The minimum direct gap of WSeS (P-3m1) was calculated with GPAW at the MS2 level for several values of the strain along [11-20] under uniaxial stress, until a value of 1.657 eV was reached within 0.008 eV. The crystal structures had been relaxed beforehand with PBE+D3(BJ). The available settings are restricted to -1, 0, +1 and +2 %.

The first calculation, performed at 0 %, yielded 1.758 eV. The first result is above the target, so a second point at -1 % was calculated to find the direction of change. A value of 1.814 eV was obtained.

A linear estimate from the previous two runs suggests +1.8 %. Accordingly, +2 % was chosen as the nearest available setting, yielding 1.663 eV. The target of 1.657 eV is thus met within the tolerance, and the search was concluded after three runs.